At what strain along [0001] under uniaxial stress does Hf2WMo3N6 (P3m1) have a density of 11.97 g/cm³, within 0.01 g/cm³? r2SCAN runs in VASP 6.6.1 are used to find out. Runs are possible only at -1.6, -0.8, 0, +0.8 and +1.6 %.

A first calculation at +0.8 % returns 11.87 g/cm³. Current value: too low. It is known that stretching a crystal usually lowers its density. Accordingly, −0.8 % comes next and gives 11.94 g/cm³. From the last two runs, a linear estimate gives roughly −1.49 %. −1.6 % is the nearest setting on offer, and it yields 11.97 g/cm³. This lies within the tolerance. Done in three runs.